Which crystal fits? A target minimum direct gap among films that contain tantalum

We search 11 films that contain tantalum for a minimum direct gap of 2.49 eV, within 0.10 eV. Each candidate needs its own calculation. These use PBE in GPAW. The table below lists the mean nearest-neighbour distance of each candidate from earlier calculations.

| candidate | crystal structure | film | mean nearest-neighbour distance (Å) |
|---|---|---|---|
| Ba2LaTaO6(010) | C2/m | 9.2 Å | 2.1695 |
| Na2TaNbO6(11-20) | R-3 | 8.3 Å | 1.9959 |
| ScTaO4(001) | P2/c | 5.1 Å | 1.9079 |
| TaAlO4(110) | C2/m | 7.2 Å | 1.8076 |
| Ta2O5(010) | Pmmn | 6.6 Å | 1.9392 |
| TaNbSe3(010) | P2_1/m | 5.2 Å | 2.5338 |
| ScTaPd2Sn2(11-20) | R3m | 4.5 Å | 2.6291 |
| TaNO(001) | P2_1/c | 5.1 Å | 1.9285 |
| CaTa2O6(100) | P4_2/mnm | 9.8 Å | 1.9675 |
| LaTiTaO6(11-20) | P312 | 7.9 Å | 1.9552 |
| TaGaC2(11-20) | R3m | 3.4 Å | 1.9703 |

We know something about films that contain tantalum from earlier results. When their mean nearest-neighbour distance rises, their minimum direct gap mostly falls. So a candidate with a larger mean nearest-neighbour distance likely has a smaller minimum direct gap. First comes TaNbSe3(010). The calculated minimum direct gap is 0.39 eV. We are below the target. Next is Na2TaNbO6(11-20), with a smaller mean nearest-neighbour distance of 1.9959 Å. Its result is 2.48 eV. This is the crystal we were looking for. The search stops here.